**Finding a crystal of the desired mean nearest-neighbour distance among crystals that contain hafnium**

In this section, 12 crystals that contain hafnium were searched for one with a mean nearest-neighbour distance of 2.197 Å to within 0.020 Å. The runs were made one after another with optB86b-vdW in VASP. For every candidate, the mean atomic mass had been known beforehand. The values are given below.

| candidate | mean atomic mass (u) |
|---|---|
| HfPtS4 (P2/m) | 83.64 |
| HfNbGe2 (P4/mmm) | 104.16 |
| Hf2WC3 (I4/mmm) | 96.14 |
| HfTiSe2S2 (P3m1) | 74.74 |
| HfTi3O8 (Cmmm) | 37.51 |
| ZrHfC2 (R-3m) | 73.43 |
| HfSiO4 (F-43m) | 45.10 |
| ZrHfO4 (R-3m) | 55.62 |
| HfTaSi4 (F222) | 78.63 |
| Hf3Se2S4 (P-3m1) | 91.29 |
| ZrHf2C3 (I4/mmm) | 80.71 |
| Hf2TiC3 (I4/mmm) | 73.48 |

For crystals that contain hafnium, earlier work had found that the mean nearest-neighbour distance tended to be larger when the mean atomic mass was higher. This served as a guide in choosing candidates.

The first candidate was ZrHfC2, whose mean nearest-neighbour distance came out at 2.326 Å. The result exceeded the target, and a candidate with a lower mean atomic mass was chosen, ZrHfO4 at 55.62 u. This gave 2.188 Å. The crystal examined last was accordingly the one being looked for.